# On the choice of biaxial strain in its plane that gives Mg2Cd2I5Cl3 (single layer) a desired electron affinity

For Mg2Cd2I5Cl3 (single layer), the aim is to find the biaxial strain in its plane at which the electron affinity comes to 3.990 eV within 0.005 eV. Calculations with PBEsol, carried out in GPAW, settle the matter. Only the settings 0, +1, +2 and +4 % are open to calculation, which means that the value in question has to be located within this fixed set.

The first run, at 0 %, gives 3.975 eV. The search began at an end of the available settings, where the result proved too low. With every remaining option on the opposite side, the natural next step was +1 %, and it produced 3.999 eV. The search ends without a setting that meets the tolerance. The neighbouring settings 0 % and +1 % give results on either side of 3.990 eV, but neither lies close enough to it. The nearer of the two is +1 %, with 3.999 eV, and a straight line between the two results reaches 3.990 eV at about +0.6 %.